### Search among crystals of space group R3 for a crystal with a given longitudinal speed of sound

Calculations with SevenNet-0 in SevenNet 0.13.0 were run on one candidate at a time to find which of 11 crystals of space group R3 had a longitudinal speed of sound of 5.476 km/s, within 0.080 km/s. Values of mean atomic mass, available in advance for all candidates, are listed here.

<table>
<tr><th>candidate</th><th>mean atomic mass (u)</th></tr>
<tr><td>LaLu2AlO6</td><td>61.18</td></tr>
<tr><td>LuAl2BiO6</td><td>53.39</td></tr>
<tr><td>MgZnGe2O6</td><td>33.09</td></tr>
<tr><td>TaMnMoP3</td><td>70.79</td></tr>
<tr><td>MgZnSn2O6</td><td>42.31</td></tr>
<tr><td>AlBi3O6</td><td>74.99</td></tr>
<tr><td>MgZnSi2O6</td><td>24.18</td></tr>
<tr><td>Y2AlInO6</td><td>41.56</td></tr>
<tr><td>LuAlGa2O6</td><td>43.74</td></tr>
<tr><td>Ti2RuBiO6</td><td>50.18</td></tr>
<tr><td>ScAl2SbO6</td><td>31.67</td></tr>
</table>

Earlier results for crystals of space group R3 showed that those with a higher mean atomic mass mostly had a lower longitudinal speed of sound. This guided the choice of candidates.

The first candidate was LuAlGa2O6, with a longitudinal speed of sound of 6.318 km/s.

Since the last result exceeded the target, LuAl2BiO6 was tried next, as its mean atomic mass of 53.39 u was higher. It gave 5.586 km/s.

The value was too high. The search moved to a higher mean atomic mass with TaMnMoP3 (70.79 u), which gave 5.257 km/s.

A straight line through the last two results gave about 59.21 u for the mean atomic mass at the target. The candidate left closest to this was LaLu2AlO6, at 61.18 u, and it gave 5.505 km/s.

With a result within the tolerance around the target of 5.476 km/s, this crystal was taken as the match after four runs.